For SnO (Pnma), the number of layers giving a minimum direct gap of 2.81 eV within 0.03 eV is searched for, using LDA as implemented in VASP. The crystal structures had previously been relaxed with rVV10. The settings considered here are restricted to 1, 2, 3 and 4 layers.

An initial run is made at 3 layers and results in 2.22 eV. The value is too low. To determine which way the setting should be changed, a further run is performed at 1 layer, which gives 2.79 eV. With this value, the target of 2.81 eV is met within the tolerance, so the search was ended after two runs.